**Target ionisation energy of SrCaH4 (Pmn2_1): search over thickness of a film with (100) faces**

The thickness of a film with (100) faces at which the ionisation energy of SrCaH4 (Pmn2_1) comes to 5.357 eV, within 0.003 eV, is sought. Calculations were performed with PBE0@PBE in GPAW 26.7.0. All calculations were performed on structures previously relaxed with PBE. No settings other than 3.7, 5.6, 7.5 and 9.3 Å were considered in the calculations.

The value obtained in the first run, at 3.7 Å, is 6.181 eV.

A value that was too high was obtained in the first run, which used one of the two extreme settings. The remaining candidates all lay on one side, and 7.5 Å was taken next. The result was 5.364 eV.

Since the target was approached but not reached, the setting is moved further, to 9.3 Å. This gives 5.357 eV.

This value lies within the tolerance, so the search was concluded after three runs.